**The volume per atom of NaAu2 (cubic Laves) as a function of biaxial strain in the (001) plane, and where it hits the target**

The aim is to find the biaxial strain in the (001) plane at which NaAu2 (cubic Laves) has a volume per atom of 20.22 Å³, to within 0.01 Å³. The runs use PET-MAD-S 1.6 in UPET 0.3.1. We can only run the calculations at -1.5, -1, -0.5 and 0 %.

At 0 %, the first result is 20.30 Å³.

The value so far is too high. Since stretching a crystal usually gives it more volume, we move to −0.5 %, which gives 20.22 Å³. This meets the target of 20.22 Å³ within the tolerance. The search is complete.